We run UPET 0.3.1 with PET-OMAD-S on Sc4GaIn2N7 (I4mm) and change the strain along [001] under uniaxial stress until the mean nearest-neighbour distance lands on 2.1913 Å, within 0.0010 Å. We can only run calculations at 0, +0.8, +1.6 and +2.4 %, so those are the settings we have to work with.

Our first try is at 0 %, and it comes out at 2.1734 Å. Right now we are too low. Here the physics helps: stretching a crystal usually moves its atoms apart. That points us to +0.8 %, which gives 2.1825 Å. A straight line through the last two runs hits the target at about +1.57 %. The nearest setting we can use is +1.6 %, and it gives 2.1908 Å. The run at +1.6 % gives 2.1908 Å, and that meets the target.